The task was to identify which of 10 crystals that contain potassium has a maximum zone-centre phonon frequency without LO shift of 172.8 cm⁻¹ within 7.0 cm⁻¹. The maximum zone-centre phonon frequency without LO shift was computed successively for individual candidates with PBEsol in GPAW.

For each candidate, the mean nearest-neighbour distance is already available from earlier calculations and is given in the table below.

```
candidate           mean nearest-neighbour distance (Å)
KNaTe (P4/nmm)                                    3.240
RbK3Na4Se4 (P-43m)                                3.139
K5LiSe3 (P-62m)                                   2.912
KInS2 (I-42d)                                     2.623
RbKO (P4/nmm)                                     2.551
K2Ca2BrCl5 (Cmmm)                                 2.799
KSr2AsI2 (P-6m2)                                  3.278
K2CuAsCl6 (Fm-3m)                                 2.647
K2CuSbCl6 (Fm-3m)                                 2.685
KNa2Sb (Heusler)                                  3.323
```

For crystals that contain potassium, earlier results indicate that the maximum zone-centre phonon frequency without LO shift is mostly lower where the mean nearest-neighbour distance is larger. The search made use of this relation.

The first candidate, K2CuSbCl6, gives a maximum zone-centre phonon frequency without LO shift of 286.4 cm⁻¹.

Since the result is too high, RbK3Na4Se4, whose mean nearest-neighbour distance is larger at 3.139 Å, was calculated next, giving 177.1 cm⁻¹.

As this value matches the target within the tolerance, the search ends with this crystal, after two runs in total.